Calculations with r2SCAN in VASP seek the thickness of a film with (100) faces at which the surface energy of PtRu3 (Imm2) equals 3.03 J/m², within 0.01 J/m². Runs can be made at 4.1, 5.4, 6.8 and 8.1 Å only.

The first run, at 5.4 Å, gives 3.00 J/m². This lies below the target. To find the direction, a run at 4.1 Å follows. It yields 2.82 J/m².

The step went the wrong way. At 8.1 Å, on the other side, the value is 3.09 J/m². The runs at 5.4 Å and 8.1 Å enclose the target. The next run, at 6.8 Å, gives 3.03 J/m². This is within the tolerance, and the search ended.